## Au10SnBi (C2): finding the strain along [100] under uniaxial stress for a given mean nearest-neighbour distance

The task is to find the strain along [100] under uniaxial stress at which Au10SnBi (C2) has a mean nearest-neighbour distance of 2.9183 Å, within 0.0010 Å. The runs use PBE in VASP. Runs can be made only at -1.6, -0.8, 0, +0.8 and +1.6 %. Settings in between cannot be run.

Start at −1.6 %. Result: 2.8978 Å. Because stretching a crystal usually moves its atoms apart and the current value is too low, the next setting to try is −0.8 %. This yields 2.9039 Å. A straight line through the last two runs reaches the target at about +1.09 %. The nearest available setting is +0.8 %. It gives 2.9144 Å. By a linear estimate the target lies near +1.39 %. The nearest setting available is +1.6 %. Result: 2.9186 Å. The result is close enough to the target 2.9183 Å. No further run is needed.